The target was a minimum direct gap of 3.14 eV for MgAg2SiS4 (I-4), with a tolerance of 0.01 eV, and the setting to find was the biaxial strain in the (001) plane. All runs used HSE06@PBE in GPAW. All structures had been relaxed with PBEsol first, and the calculations here were done on those. The calculations could only be run at 0, +1.5, +3 and +4.5 %.

I started at +3 %, which gave 3.05 eV.

The value was below the target, but a single run gave no direction, so I tried +1.5 % as well. That gave 3.10 eV.

From a linear estimate based on the last two runs, the target lay at about +0.3 %. I used 0 %, the nearest setting available, and got 3.14 eV.

With that run inside the tolerance, the search was complete after three runs.